### The Young's modulus we want: a search through crystals that contain titanium

You want to know which of 9 crystals that contain titanium comes to a Young's modulus of 405 GPa, give or take 8 GPa. I work through them one at a time with PET-MAD-S 1.6 in UPET.

Earlier calculations give the formation energy for each candidate, listed below.

```
candidate           formation energy (eV/atom)
TiVSi4 (Amm2)                            -0.43
Ti2NbCN2 (Imm2)                          -1.49
Ti3AlB2 (P6_3/mmc)                       -0.38
Ti2Ta2Si3Ge (Pm)                         -0.38
Zr2Ti2CN3 (R-3m)                         -1.73
TiRu2 (I4_1/amd)                         -0.31
TiWGe2 (P4mm)                            -0.16
Ti2SiGe (P2_1/m)                         -0.71
Ti2WMoC4 (C2/m)                          -0.54
```

Earlier results for crystals that contain titanium show that those with a higher formation energy mostly have a lower Young's modulus, and I use that to guide the choice.

The first candidate is TiRu2, with a Young's modulus of 123 GPa. Since the result lies below the target, I pick Zr2Ti2CN3, whose formation energy is lower at -1.73 eV/atom. It gives 401 GPa. This meets the target 405 GPa within the tolerance, and the search ends with this crystal.